At which strain along [001] under uniaxial stress does the density of HfNb2MoN4 (Cm) attain 9.87 g/cm³, within a tolerance of 0.01 g/cm³? This question is addressed by PBE calculations in VASP 6.6.1. The available runs are restricted to settings of -1.5, -0.75, 0, +0.75 and +1.5 %.

The search starts at −0.75 % and returns 9.98 g/cm³. The current value is too high. As stretching a crystal usually lowers its density, the appropriate next setting is 0 %, for which the calculation returned 9.94 g/cm³. A straight line through the last two runs reaches the target at approximately +1.31 %. The nearest available setting, +1.5 %, gives 9.87 g/cm³. With this result inside the tolerance, the search is complete after three runs in total.